We determine, with r2SCAN calculations in the unnamed plane-wave code, the share of Mg replaced by Ca that brings the refractive index of MgSe (zinc blende) to 1.912 within 0.008. The available settings are limited to 0, 16.7, 66.7, 83.3 and 100 %.

At 83.3 %, the first run yields 1.937.

The result is too high. With only one point the direction is unknown, so the next run is at 16.7 %, giving 2.041.

From a linear estimate through the last two points, the target lies at about 99 %. The run at the nearest available setting, 100 %, gives 1.908.

This meets the target of 1.912 within the tolerance, and no further runs are needed.

The table below lists all runs described above, in the order in which they were performed.

| share replaced (%) | long-wavelength refractive index |
|---|---|
| 83.3 | 1.937 |
| 16.7 | 2.041 |
| 100 | 1.908 |